The task is to find which of 13 films with (100) faces has a minimum direct gap of 0.6 eV, within 0.1 eV. The minimum direct gap is calculated for one candidate at a time with PBE in GPAW. The table below lists the mean nearest-neighbour distance of every candidate, as known from earlier calculations.

| candidate | crystal structure | film | mean nearest-neighbour distance (Å) |
|---|---|---|---|
| MgSiN2(100) | Pna2_1 | 5.3 Å | 1.755 |
| Mg2Ti3O8(100) | C2/m | 14.6 Å | 1.943 |
| In2SeS(100) | Pmn2_1 | 4.1 Å | 2.556 |
| AlIn2Sb3(100) | I-4m2 | 6.9 Å | 2.782 |
| SiO2(100) | C222_1 | 13.1 Å | 1.603 |
| ZrGeO4(100) | Cmmm | 6.6 Å | 1.902 |
| Sc2GeTe2Se2(100) | Imm2 | 8.6 Å | 2.678 |
| AlGaS3(100) | C2/m | 22.7 Å | 2.331 |
| Si3Ge2C(100) | Imm2 | 3.6 Å | 1.999 |
| ZrTiO4(100) | P2_1 | 9.9 Å | 1.950 |
| CaCdF4(100) | Pmmn | 3.9 Å | 2.244 |
| GaAlAs2(100) | P-4m2 | 10.2 Å | 2.473 |
| AlGa2As3(100) | Imm2 | 10.2 Å | 2.475 |

Earlier results for films with (100) faces show that those with a larger mean nearest-neighbour distance mostly have a smaller minimum direct gap. This guides which candidate to try next. For the first candidate, AlGaS3(100), the calculation gives 1.4 eV. Since the value is too high, we pick Sc2GeTe2Se2(100), whose mean nearest-neighbour distance is larger at 2.678 Å. The calculation gives 0.6 eV. This is the crystal the search was looking for.